Which of 10 crystals of space group P4mm that contain oxygen has a density of states near the Fermi level of 1.029 states/eV per atom, within 0.020 states/eV per atom? To find out, I calculated the density of states near the Fermi level for one candidate at a time. I used PBE+D3(BJ) in Quantum ESPRESSO.

Each candidate has a known mean atomic mass. These values are given below.

| candidate | mean atomic mass (u) |
|---|---|
| InAuO2 | 86 |
| GaCuO2 | 41 |
| HgBiO2 | 110 |
| CuBiO2 | 76 |
| InCuO2 | 53 |
| CuSn3O4 | 60 |
| GaHgO2 | 76 |
| GaInO2 | 54 |
| AgPO2 | 43 |
| ZnCuSn2O4 | 54 |

We use a trend to guide the search. For crystals of space group P4mm that contain oxygen, earlier results link a higher mean atomic mass to a higher density of states near the Fermi level in most cases.

1. For the first run, I chose GaHgO2. Its calculated density of states near the Fermi level is 0.370 states/eV per atom.
2. This result is too low. So the next candidate should have a higher mean atomic mass. I chose HgBiO2, with a mean atomic mass of 110 u. It gives 1.019 states/eV per atom.

The target of 1.029 states/eV per atom is met within the tolerance. The search over crystals took two runs.